Finding the share of K replaced by Na that gives K2Ag4S3 (C2/m) a chosen formation energy

The question is at which share of K replaced by Na the formation energy of K2Ag4S3 (C2/m) reaches -0.557 eV/atom, within 0.004 eV/atom. Calculations with r2SCAN in VASP are used to answer it. Calculations are available only at 0, 25, 50, 75 and 100 %.

The first setting tried is 100 %. It gives -0.528 eV/atom. The first run used an extreme setting, and its value was too high. Only settings on one side therefore remain. The next run uses 50 %. It gives -0.559 eV/atom. With this value the target is reached within the tolerance. The search is complete.